This search looks for the pressure that brings the volume per atom of BN (P6_3/mmc) to 9.2 Å³ (tolerance 0.2 Å³). Calculations use r2SCAN+rVV10 in the unnamed code. The available settings are limited to -2, 0, 0.9, 2.1, 4.5, 9, 15, 22.5 and 30 GPa, and the answer must be sought among these.

The first run, at 0 GPa, gives 8.8 Å³.

-2 GPa is the next setting to try, since the current value is too low and pressure lowers the volume per atom. It comes out at 9.8 Å³. So the available settings skip over the target: -2 GPa and 0 GPa are adjacent, their results straddle 9.2 Å³, and both are outside the tolerance. Closest is 0 GPa at 8.8 Å³. Linear interpolation between them suggests about -0.80 GPa.